Which biaxial strain in the (0001) plane gives AuGe2SbTe5 (P3m1) a density of 7.206 g/cm³, within 0.008 g/cm³? Runs with PBE in VASP settle this. The runs are restricted to -2, -1, 0, +1 and +2 %, and no other settings are available.

Run 1 at 0 %: 7.239 g/cm³.

At present the value is too high. It is known that stretching a crystal usually lowers its density, so the search moves to +2 %. This gives 7.175 g/cm³.

Linearly, the target would lie at about +1.0 %. The closest setting available is +1 %. It gives 7.207 g/cm³.

That is close enough to the target, so we stop here.